The target is a volume per atom of 20.65 Å³ ± 0.06 Å³ for Zn2SeS (R3m). The pressure is varied and each setting is evaluated with PET-MAD-S 1.6 in UPET. Calculations are available only at the following settings: 0, 1.5, 3 and 4.5 GPa.

The first run, at 0 GPa, gives 21.14 Å³.

The current value is too high. Since pressure lowers the volume per atom, the next run uses 1.5 GPa and gives 20.69 Å³. As this is within tolerance of the target value, no further runs are needed.